# Which of the crystals of four elements has the wanted density

The task was to find a crystal with a density of 9.626 g/cm³, within 0.200 g/cm³, among 17 crystals of four elements. Calculations used PBEsol in VASP, one crystal after another. The table below lists the known mean atomic mass of each candidate.

```
candidate           mean atomic mass (u)
ZrCrCN (P3m1)                         42
Sr2NbRuO6 (P4/mbm)                    47
Ti3VC2N2 (R3m)                        31
SrSnNCl (R3m)                         64
ScAl2BN4 (P3m1)                       21
CoNi7Si3Ge (Pm)                       52
Rb2KAuO (P4/mmm)                      85
Pd3PtSi2Ge2 (Pm)                      89
ZrHf2V2O10 (R3m)                      47
SrPd2AsP (Fmm2)                       81
GaCuSi2O6 (R3)                        29
TiPtRuSi2 (I-4m2)                     80
Y4Sc3InN8 (P2/m)                      45
BaV2Ni2O8 (R-3)                       37
Li6BiAsO8 (P2)                        28
Zr2TiGeO8 (I-4)                       36
HgSn2Pb2Te5 (P4mm)                   149
```

For crystals of four elements, earlier data linked mean atomic mass and density. A higher mean atomic mass mostly came with a higher density. That guided which candidate we tried.

We started with GaCuSi2O6. It gave 5.302 g/cm³.

The result was below the target. We chose Pd3PtSi2Ge2, whose mean atomic mass was higher at 89 u. It gave 9.718 g/cm³.

This was the one. It met the target of 9.626 g/cm³, and the search ended after two runs.